We want to find the biaxial strain in its plane at which ZrTi2SnS8 (single layer) has a film height of 2.94 Å, within 0.01 Å. To find it, we use calculations with GFN1-xTB, carried out in tblite. Calculations are available only at the following settings: 0, +1, +2 and +4 %.

Our starting point is 0 %, which gives 2.98 Å. Since the first run already sat at one end of the range of settings and its value was too high, the remaining candidates all lie on one side of it. Of these, +1 % comes next, and it gives 2.94 Å. The search therefore ends after two runs, since the result is within the tolerance.